Calculations with LDA in VASP are used to establish the share of S replaced by Te that gives CdS (zinc blende) a lattice parameter a of 5.93 Å, to within 0.03 Å. The available settings are restricted to 0, 25, 50, 75 and 100 %.

The first run, at 0 %, gives 5.77 Å.

At the outermost setting used in the first run, the value came out too low, which leaves only the settings on one side. Of these, 25 % is taken next and gives 5.94 Å.

The result agrees with the target, 5.93 Å, to within the tolerance. The search is therefore stopped.